Using PBEsol in VASP, we search 9 crystals that contain aluminium for one with a formation energy of -2.151 eV/atom, allowing a deviation of 0.080 eV/atom. Candidates are calculated one at a time. From earlier calculations, the candidates have the following values of mean nearest-neighbour distance.

| candidate | mean nearest-neighbour distance (Å) |
|---|---|
| Al3Ga4P7 (R3m) | 2.3589 |
| Cr4AlSnC2 (P-6m2) | 2.1528 |
| AlInP2 (P-6m2) | 2.4536 |
| Al2Ga3Sb2N3 (R3m) | 2.0865 |
| AlGa5Sb6 (Pm) | 2.6478 |
| CrAlMo4N6 (R3) | 2.0655 |
| AlGa2Bi3 (I-4m2) | 2.7432 |
| NaLi3Al4O8 (C2) | 1.8308 |
| AlIn4Sb3As2 (Cm) | 2.6298 |

Earlier results for crystals that contain aluminium show that those with a larger mean nearest-neighbour distance mostly have a higher formation energy. We use this to guide the choice of the next candidate.

We begin with AlIn4Sb3As2. Its formation energy comes out as -0.126 eV/atom. That is too high. Moving to a smaller mean nearest-neighbour distance, we take CrAlMo4N6, whose mean nearest-neighbour distance is 2.0655 Å. Its result is -0.657 eV/atom. Since the result is above the target, we look for a smaller mean nearest-neighbour distance. NaLi3Al4O8, at 1.8308 Å, gives -2.732 eV/atom. After three runs, the search ends without a match. From the results so far and the rule that guided the search, the crystal we are looking for should have a mean nearest-neighbour distance between 1.8308 Å and 2.0655 Å. However, none of the untried candidates falls in that range. The closest result was that of NaLi3Al4O8, at -2.732 eV/atom.